Calculations with PBEsol in the unnamed code are used to find the biaxial strain in the (010) plane for which MgW (Cmmm) attains a Fermi velocity of 5.076 ×10⁵ m/s, to within 0.010 ×10⁵ m/s. The settings considered here are restricted to -3, -2, -1 and 0 %.

Starting at 0 %, the calculation gives 4.978 ×10⁵ m/s.

The first calculation used the setting at one end of the range and gave a value below the target. The search was accordingly restricted to the remaining side, where -1 % yielded 5.074 ×10⁵ m/s. With this value, the target of 5.076 ×10⁵ m/s is met within the tolerance, so the search was ended after two runs.